# Finding the strain along [110] under uniaxial stress that gives La2AsN (P4/mmm) a target volume per atom

We want the volume per atom of La2AsN (P4/mmm) to come to 24.17 Å³, give or take 0.03 Å³, and we look for the strain along [110] under uniaxial stress that does this. Each run is an r2SCAN+D3(BJ) calculation in VASP. The available settings are -1.2, 0, +1.2 and +2.4 %, and no others can be used for a run.

At 0 %, the starting point, the result is 24.36 Å³.
The value so far is too high. Since stretching a crystal usually gives it more volume, the next run uses −1.2 %, which gives 24.16 Å³.
Since this lies within the tolerance, we stop here.